Using HSE06+D3(BJ)-ATM in the unnamed plane-wave code, we calculate the band gap of candidates from a set of 12 crystals that contain indium, one at a time, until one lies within 0.100 eV of 2.964 eV. Before running these calculations, we relaxed all structures with PBE. For every candidate, the mean atomic mass is known beforehand and listed here.

```
candidate          mean atomic mass (u)
ScAl2InCd2O8 (Pm)                    40
AlGa4In3P8 (Pm)                      56
AlGaIn5N7 (R3m)                      55
Al3In2Sb5 (R3m)                      92
InGaZnO4 (R3m)                       45
GaInSb2 (R3m)                       107
In4SbP3 (P3m1)                       84
AlInO3 (R3m)                         38
Sc3InN4 (P4/mmm)                     38
In2WO6 (P4_2/mnm)                    57
In4SbAs3 (P3m1)                     101
Sc3InN4 (P-6m2)                      38
```

The choice is guided by what earlier results show for crystals that contain indium: where the mean atomic mass is higher, the band gap is mostly smaller. The search begins with In4SbP3. Its band gap is 0.000 eV. Since the result is too low, the next candidate should have a lower mean atomic mass. We take AlInO3 (38 u) and get 3.661 eV. The last two results give a linear estimate of about 47 u for the mean atomic mass. Of the crystals still left, InGaZnO4 is closest at 45 u. Its result is 2.787 eV. A straight line through the last two results puts the target at a mean atomic mass of about 44 u. Among the remaining candidates, ScAl2InCd2O8 comes nearest (40 u), and it gives 3.014 eV. That matches the target within the tolerance, and the search ends with this crystal.